My aim was a crystal with an ionisation energy of 5.029 eV, within 0.100 eV, chosen from 11 films with (010) faces that contain oxygen. I calculated each candidate's ionisation energy in turn with PBEsol in Quantum ESPRESSO. Here is the mean nearest-neighbour distance of each candidate, as found in earlier calculations.

| candidate | crystal structure | film | mean nearest-neighbour distance (Å) |
|---|---|---|---|
| YScO3(010) | P2_1/m | 7.5 Å | 2.05 |
| Ti2N2O(010) | Cc | 5.1 Å | 1.86 |
| SnSiO4(010) | Cmmm | 12.9 Å | 1.85 |
| Sr2ZnWO6(010) | P2_1/c | 8.4 Å | 1.98 |
| TiO2(010) | Pnma | 3.7 Å | 1.81 |
| Li2MnO2F(010) | Cc | 13.1 Å | 1.91 |
| BaHfAg2O4(010) | C2/m | 6.8 Å | 2.06 |
| LiYO2(010) | P2_1/c | 12.2 Å | 1.96 |
| SiSnSO3(010) | – | 9 Å, S at the surface | 1.83 |
| BaSr4O5(010) | Immm | 10.4 Å | 2.50 |
| KClO3(010) | – | 8 Å, O at the surface | 1.74 |

Earlier results offer a useful hint for films with (010) faces that contain oxygen. Those with a larger mean nearest-neighbour distance mostly have a lower ionisation energy, so I chose with that in mind. The search opens with BaSr4O5(010), whose ionisation energy turns out to be 3.548 eV. That is too low, so next comes a crystal with a smaller mean nearest-neighbour distance: BaHfAg2O4(010), with 2.06 Å. It gives 4.815 eV. A linear estimate points to a mean nearest-neighbour distance of roughly 1.99 Å. Among the remaining crystals, Sr2ZnWO6(010) is closest at 1.98 Å, and its result is 5.859 eV. Drawing a straight line through the last two results, I expect the target near a mean nearest-neighbour distance of 2.04 Å. The closest candidate left is YScO3(010), at 2.05 Å, which gives 4.877 eV. So the trail goes cold. The rule behind my search, read together with the values already in hand, points to a mean nearest-neighbour distance somewhere from 1.98 Å to 2.05 Å. None of the untried crystals has one there. Of everything I computed, YScO3(010) came nearest, with 4.877 eV.